**Searching crystals that contain indium for a target elastic constant C12**

Candidates from a set of 12 crystals that contain indium are calculated one at a time with PBE in the unnamed code, until one shows an elastic constant C12 of 32.60 GPa within 3.00 GPa. Earlier calculations provide the formation energy for every candidate, as the following table shows.

| candidate | formation energy (eV/atom) |
|---|---|
| AlInCu2O4 (P-3m1) | −1.476 |
| Y2InTl5 (I4/mmm) | −0.261 |
| In3AsN2 (I-4m2) | 0.164 |
| YInN2 (P4/nmm) | −0.689 |
| GaInS2 (P4/mmm) | −0.386 |
| GaInCu2O4 (P-3m1) | −1.160 |
| In3BAs2P2 (R3m) | 0.018 |
| ScInO3 (R32) | −2.495 |
| In2BSb2P (P3m1) | 0.216 |
| Sc4InN5 (I4/mmm) | −1.425 |
| Hf3InN4 (Pm-3m) | −1.032 |
| CuInS2 (P6_3/mmc) | −0.392 |

Among crystals that contain indium, a higher formation energy mostly goes with a lower elastic constant C12 in earlier results. We use this trend to choose the next candidate.

A first calculation for YInN2 gives 57.14 GPa. To bring the value down, we select Y2InTl5, whose formation energy of −0.261 eV/atom is higher, and obtain 33.54 GPa. This crystal therefore matches the target of 32.60 GPa, and the search stops after two runs.